## Biaxial strain in the (001) plane as a route to a target band gap in AlAs (zinc blende)

To find the biaxial strain in the (001) plane that brings the band gap of AlAs (zinc blende) to 1.424 eV within 0.010 eV, runs with PBE in VASP 6.6.1 are made at several settings. Runs could be performed at -3, -2, -1 and 0 % and at no other settings.

To begin with, a run at 0 % gives 1.499 eV. With the first run placed at the extreme end of the range and its result too high, the search could only move in one direction. −1 % was therefore tried next, giving 1.418 eV. The result falls within the tolerance, which concluded the search.